### The volume per atom of Hf3TiTe8 (P2/m) as a function of the biaxial strain in the (001) plane

Using PBE+D3(BJ) in GPAW, we seek the biaxial strain in the (001) plane for which the volume per atom of Hf3TiTe8 (P2/m) comes to 27.23 Å³, allowing a tolerance of 0.06 Å³. Because the runs could be performed only at -1.5, -0.75, 0, +0.75 and +1.5 %, the search for the wanted value is restricted to these settings.

We begin at 0 %, which yields 27.58 Å³.

The value so far was too high. Because stretching a crystal usually gives it more volume, the next run used -0.75 %, which gave 27.25 Å³.

At -0.75 %, the value of 27.25 Å³ satisfies the target of 27.23 Å³, which completes the search in two runs.